Tuning KMnP (P4/nmm) to a set maximum atomic spin moment through the pressure

Search for KMnP (P4/nmm): at what pressure is the maximum atomic spin moment equal to 1.37 μB, within 0.02 μB? Each run is an LDA calculation in SIESTA 5.4.2. The calculations use structures relaxed beforehand with PBE. Runs are available only at 0, 2, 4 and 8 GPa.

The first run is at 2 GPa. It gives 1.57 μB. Too high. A second run at 4 GPa shows which way to go. It gives 1.36 μB. This is within the tolerance. The search ends. An interpolation between the runs puts exactly 1.37 μB at about 3.90 GPa.